## Finding the biaxial strain in the (110) plane that gives Si (diamond) a wanted volume per atom

At which biaxial strain in the (110) plane does the volume per atom of Si (diamond) reach 20.692 Å³, within 0.050 Å³? We answer this with PBE calculations in VASP. Only the settings -1.6, -0.8, 0, +0.8 and +1.6 % are available for runs.

The first run, at 0 %, gives 20.437 Å³. The current value is too low. Since stretching a crystal usually gives it more volume, we choose +0.8 %, and the result is 20.688 Å³. That is close enough to the target of 20.692 Å³, and we are done after two runs.